What we set out to find was the strain along [1-100] under uniaxial stress that brought the minimum direct gap of W2Te3Se (P3m1) to 1.07 eV within 0.01 eV, using PBE calculations in CP2K 2026.2. All the crystal structures had been relaxed beforehand with rev-vdW-DF2, and those were the structures the calculations used. Only the settings -4.5, -3, -1.5 and 0 % are admissible for the calculations.

To begin with we ran at 0 %, and the result was 0.88 eV. That first run, at the outermost setting, gave a value that was too low. Nothing lay past it, so we went the other way to -3 %, and the result was 1.01 eV.

The linear estimate from the last two runs put the target at about -4.4 %, so we went to -4.5 %, the nearest available setting. That gave 1.07 eV. That fell inside the tolerance, and we were done after three runs.

Here are all the runs we just went through, in the order we did them.

```
strain (%)  minimum direct gap (eV)
0                              0.88
-3                             1.01
-4.5                           1.07
```